At which strain along [010] under uniaxial stress does the density of HfTi3O8 (Immm) come to 5.593 g/cm³, within 0.004 g/cm³? The following runs with PBE in the unnamed plane-wave code settle this. The available settings are -0.75, 0, +0.75 and +1.5 %. Calculations at any other setting cannot be requested.

Our first setting is +0.75 %. The result is 5.531 g/cm³.

The next run uses 0 %. It was chosen because the value so far is too low and because stretching a crystal usually lowers its density. The result is 5.561 g/cm³.

From a straight line through the last two points, the target should lie near −0.80 %. The nearest setting we can use is −0.75 %, and it gives 5.591 g/cm³.

That is close enough to 5.593 g/cm³ to fall within the tolerance, and the search stops after three runs.